The goal is to find, among 16 crystals that contain vanadium, one with a formation energy of -0.861 eV/atom to within 0.090 eV/atom. We compute the formation energy candidate by candidate, using LDA in the unnamed plane-wave code.

The table below lists the mean nearest-neighbour distance of each candidate, known from earlier calculations.

```
candidate   structure  mean nearest-neighbour distance (Å)
TaNbVWO8           Pm                               1.9434
ScVO4          I4_1/a                               1.7907
V4Co7Ge6        Im-3m                               2.3798
BaVS3        P6_3/mmc                               2.5218
TiVPb2Se6        Pmm2                               2.4614
VWCN           Pmn2_1                               2.1072
Li2VBiO6         P4/m                               1.9692
TiV2RuO8         Imm2                               1.8370
ZrTi2VSi4        Pmmm                               2.5502
SrVNiAs2        I-4m2                               2.5365
TiVPb2S6         Pmm2                               2.3414
TaVSi4           C222                               2.4911
VPt3       Cu3Au type                               2.7172
Ta3V2N5          Amm2                               2.1239
V3MoO8             Cm                               1.7974
RbVCrO6          Imma                               1.9239
```

We can lean on earlier results here. For crystals that contain vanadium, a larger mean nearest-neighbour distance mostly comes with a higher formation energy. Our first calculation is for TiV2RuO8, which comes to -2.554 eV/atom. Below the target. Next is V4Co7Ge6, whose mean nearest-neighbour distance is larger at 2.3798 Å, giving -0.295 eV/atom. Taking a straight line through the last two results, the target lands at a mean nearest-neighbour distance near 2.2438 Å, so we try TiVPb2S6, at 2.3414 Å, and get -0.813 eV/atom. Here we have it: this crystal is the one we wanted.